Among 13 crystals of space group I-4 that contain oxygen, the search is for a crystal with a band gap of 4.415 eV, allowing 0.100 eV. Each candidate's band gap is computed in turn with PBE in Quantum ESPRESSO 7.5. The atomic positions and cell shapes come from a prior relaxation at the PBEsol level. Each candidate's mean atomic mass is known from the outset and appears in the table below.

| candidate | mean atomic mass (u) |
|---|---|
| Zr2HfSiO8 | 43 |
| AlPO4 | 20 |
| Hf2SiGeO8 | 49 |
| BaSrHfTiO6 | 55 |
| BeSO4 | 18 |
| ZrHf2TiO8 | 52 |
| ScPO4 | 23 |
| LaScNb2O8 | 41 |
| ZrHfSiGeO8 | 42 |
| Y2WSiO8 | 43 |
| CdSO4 | 35 |
| BAsO4 | 25 |
| VCu4O4 | 41 |

Previous results for crystals of space group I-4 that contain oxygen reveal that the mean atomic mass and the band gap tend to move in opposite directions, those with a higher mean atomic mass mostly having a smaller band gap. This helps to narrow the search.

The first calculation, for BaSrHfTiO6, yields 2.652 eV. The result falls short of the target, and the search turns to a lower mean atomic mass. The choice is ZrHfSiGeO8, at 42 u, which yields 4.377 eV. This is the crystal the search was meant to find, and it took two runs to reach it.